### Adjustment of share of Se replaced by S to a target density in Ga2TeSe2 (I4_1md)

We determine the share of Se replaced by S for which the density of Ga2TeSe2 (I4_1md) comes to 4.2 g/cm³, within 0.1 g/cm³, by a sequence of calculations with r2SCAN in VASP 6.6.1. At settings other than 0, 25, 50, 75 and 100 %, no runs could be done.

The first run, at 50 %, gives 4.6 g/cm³. The value lies above the target. To establish the direction of change, a further run is made at 100 %, which yields 4.2 g/cm³. The deviation from the target is now within the tolerance, and the search is concluded.